### Adjusting strain along [100] under uniaxial stress to reach a given density in WSi2 (I4/mmm)

Goal: a density of 9.786 g/cm³ for WSi2 (I4/mmm), within 0.009 g/cm³, set by strain along [100] under uniaxial stress. All runs are rev-vdW-DF2 calculations in CP2K. The available settings are limited to -3, -2, -1 and 0 %. No other values can be run.

The first run, at 0 %, gives 9.722 g/cm³.

Stretching a crystal usually lowers its density. As the value is too low, −2 % is the next setting to try. It gives 9.846 g/cm³.

The last two runs, joined by a straight line, meet the target at roughly −1.0 %. The next run is at −1 %: 9.784 g/cm³.

The target is met within the tolerance, which ends the search.